At which pressure does the change in volume per atom of BaSrZrTiO6 (Pmmm) come to −1.822 % within 0.200 %? This was determined from a series of PET-OMat-S calculations performed with UPET. Runs are available at 2, 4, 6 and 8 GPa and at no other settings.

The initial setting of 6 GPa results in −3.506 %. The value falls short of the target. To establish the direction of change, we ran a second calculation at 2 GPa, which yields −1.241 %.

As the target falls between the results for 2 GPa and 6 GPa, the next run was placed at 4 GPa. The value obtained is −2.409 %. The search ends without a setting inside the tolerance. The results for 2 GPa and 4 GPa, which are neighbours in the list of available settings, bracket the target of −1.822 %. The nearer result is that for 2 GPa, namely −1.241 %, and a straight line between the two would meet the target at about 3.0 GPa.